The task is to find the pressure at which ZrTi9Ge6 (Amm2) has a lattice parameter a of 5.07 Å. A deviation of 0.01 Å is allowed. Each run is a calculation with PBEsol, done in GPAW 26.7.0. The runs can be done at 0, 3, 6 and 9 GPa. No other settings are possible.

At 0 GPa, the first calculation gives 5.18 Å. The value so far is too high. We know that pressure usually shortens the lattice parameters. So the next setting is 6 GPa, on the side this points to. It gives 5.10 Å. A straight line through the last two runs reaches the target at about 8.2 GPa. The nearest setting available is 9 GPa. It gives 5.07 Å. The target of 5.07 Å is reached within the tolerance. The search ends after three runs.